The question addressed here is which biaxial strain in the (0001) plane yields a density of 7.999 g/cm³ for TiNb2MoN4 (P-3m1), within 0.009 g/cm³. It is answered by PBEsol calculations in Quantum ESPRESSO. The set of settings for which runs are possible is limited to -1.5, -1, -0.5 and 0 %.

At 0 %, a value of 7.875 g/cm³ is obtained.

Because stretching a crystal usually lowers its density, and the current value is too low, the search was moved to -0.5 %. There, 7.935 g/cm³ was obtained.

A straight line through the last two results reaches the target at about -1.03 %. The nearest available setting, -1 %, gives 7.997 g/cm³.

Since the deviation from 7.999 g/cm³ is within the tolerance, this setting was accepted and the search was terminated after three runs.